### Ionisation energy across sheets that contain oxygen: locating a match

Goal: an ionisation energy of 8.642 eV, with a tolerance of 0.200 eV. Candidates: 14 sheets that contain oxygen. Method: rev-vdW-DF2 in VASP, one crystal per run. Candidates and their mean nearest-neighbour distance, from earlier calculations:

```
candidate,form,mean nearest-neighbour distance (Å)
CdPb3O4,single layer,2.303
Pb3SO6,2 layers,1.883
Tl4O3,single layer,2.375
AsPO4,single layer,1.594
PbO,5 layers,2.339
BiClO,2 layers,2.575
SnPbCl2O2,single layer,2.219
PbSeO3,2 layers,1.860
NbSn2BiO6,single layer,2.076
AlClO,2 layers,2.016
NiPtO4,2 layers,1.924
Bi2S2O,2 layers,2.515
MgSnO2,3 layers,2.064
MoO3,3 layers,1.769
```

In earlier results on sheets that contain oxygen, mean nearest-neighbour distances and ionisation energies mostly move in opposite directions: a larger mean nearest-neighbour distance, a lower ionisation energy. That guides the choice.

1. First up: CdPb3O4. Result: 4.209 eV.
2. The last result is below the target, so the search moves to a smaller mean nearest-neighbour distance. MoO3, with 1.769 Å, gives 8.683 eV.

The search ends here, after two runs. This crystal is the one sought.